This section looks for the strain along [010] under uniaxial stress at which the volume per atom of Na2ZnSi2O6 (Fdd2) comes to 13.47 Å³ (to within 0.01 Å³). The calculations use PBE in VASP. The choice of settings is limited to 0, +0.75, +1.5 and +2.25 %, and no further values can be calculated.

The search starts at +0.75 %. The result there is 13.43 Å³.

The value so far is too low. Since stretching a crystal usually gives it more volume, the next setting to try is +1.5 %, which gives 13.47 Å³. That is close enough to the target to count, and the search ends here.